### Which of the crystals of three elements has the wanted mean nearest-neighbour distance

Among 15 crystals of three elements, which one has a mean nearest-neighbour distance of 2.2016 Å, within 0.0400 Å? To answer this, we calculate the mean nearest-neighbour distance with LAK in VASP 6.6.1, one candidate after another. The mean atomic mass requires no new calculation. The table shows it for every candidate.

<table>
<tr><th>candidate</th><th>structure</th><th>mean atomic mass (u)</th></tr>
<tr><td>TaMoC2</td><td>P4/mmm</td><td>75</td></tr>
<tr><td>Zn3SbN</td><td>Pm-3m</td><td>66</td></tr>
<tr><td>LiNbO3</td><td>cubic perovskite</td><td>30</td></tr>
<tr><td>Al2CoRu</td><td>P4/mmm</td><td>53</td></tr>
<tr><td>TiBiO3</td><td>cubic perovskite</td><td>61</td></tr>
<tr><td>Si3SnC4</td><td>P-43m</td><td>31</td></tr>
<tr><td>PbTiO3</td><td>P4mm</td><td>61</td></tr>
<tr><td>Pb2SeS</td><td>Pmmm</td><td>131</td></tr>
<tr><td>Ag2BrCl</td><td>P4/mmm</td><td>83</td></tr>
<tr><td>ZrTaN2</td><td>P-6m2</td><td>75</td></tr>
<tr><td>Si2Ge3Pb</td><td>P3m1</td><td>80</td></tr>
<tr><td>ScIn3N4</td><td>P3m1</td><td>56</td></tr>
<tr><td>LaIO</td><td>P4/nmm</td><td>94</td></tr>
<tr><td>TiVSi2</td><td>R-3m</td><td>39</td></tr>
<tr><td>W3MoO12</td><td>P4/mmm</td><td>52</td></tr>
</table>

Among crystals of three elements, a higher mean atomic mass mostly goes with a larger mean nearest-neighbour distance. We use this to guide the search. A first calculation, for Zn3SbN, gives a mean nearest-neighbour distance of 2.3291 Å. Too high. We move to a lower mean atomic mass and select ScIn3N4, with 56 u. There the value is 2.1623 Å. This is the crystal we were looking for.